This search fixes the strain along [001] under uniaxial stress for which TiWSi2 (Imm2) reaches a uniaxial stress of 1.454 GPa, give or take 0.200 GPa. Calculations: PET-OMat-S, UPET 0.3.1. The only settings we can calculate are -1, -0.5, +0.5 and +1 %.

First run at -0.5 %: -0.958 GPa. We know that more stretching needs more tensile stress. With the value too low, the next setting is +0.5 %, and it returns 0.646 GPa. The linear estimate from the last two runs points to +1.00 %. We run at +1 %, the closest setting we have, and get 1.407 GPa. This is within the tolerance, so the search stops here.